**Tuning the maximum zone-centre phonon frequency without LO shift of Zn2TeS (R3m) through the biaxial strain in the (0001) plane**

At which biaxial strain in the (0001) plane does Zn2TeS (R3m) reach a maximum zone-centre phonon frequency without LO shift of 293.24 cm⁻¹, within 0.40 cm⁻¹? This is answered with PET-OMAD-S calculations in UPET 0.3.1. Only the settings -1.6, -0.8, 0, +0.8 and +1.6 % are available for calculation.

The first run, at −1.6 %, gives 300.61 cm⁻¹.

At the starting setting, which lies at one end of the range, the value came out too high. All remaining candidates lie on one side of this setting. Of these, −0.8 % was run next. Its result is 297.91 cm⁻¹.

From a straight line through the last two results, the target lies at about +0.58 %. The next run is at +0.8 % and gives 294.16 cm⁻¹.

A larger step in the same direction is needed. The run at +1.6 % gives 292.11 cm⁻¹.

The settings +0.8 % and +1.6 % are neighbours among those available. The target of 293.24 cm⁻¹ lies between their results. Neither result is within the tolerance. The closer one comes from +0.8 %, with 294.16 cm⁻¹. A straight line between the two results reaches the target at about +1.16 %.

The table below lists all runs described above in the order in which they were made.

| strain (%) | max. phonon at Γ, no LO shift (cm⁻¹) |
|---|---|
| −1.6 | 300.61 |
| −0.8 | 297.91 |
| 0.8 | 294.16 |
| 1.6 | 292.11 |